Search among 9 crystals of four elements for one with a minimum direct gap of 2.227 eV, with a tolerance of 0.070 eV. The minimum direct gap of each candidate is calculated in turn, with PBE+rVV10L in VASP 6.6.1.

Known formation energies of the candidates, taken from earlier calculations:

| candidate | structure | formation energy (eV/atom) |
|---|---|---|
| Zn6Te3SeS2 | P31m | -0.538 |
| AlBAsN | R3m | -0.578 |
| Sr2ZrTiO6 | P4mm | -3.271 |
| YAlInN3 | P3m1 | -0.803 |
| ScAlGa2N4 | P-42m | -0.987 |
| WMoTe2Se2 | P-6m2 | -0.340 |
| Pb6Te3SeS2 | P31m | -0.315 |
| Sr2HfTiO6 | P4mm | -3.324 |
| Sr2TiSnO6 | P4/mmm | -2.759 |

Earlier results for crystals of four elements show that those with a higher formation energy mostly have a smaller minimum direct gap. This guides the choice among the candidates.

Zn6Te3SeS2 is calculated first and gives 0.287 eV. With the value too low, Sr2ZrTiO6 comes next for its lower formation energy of -3.271 eV/atom, and it gives 2.253 eV. Found it. This crystal meets the tolerance after two runs.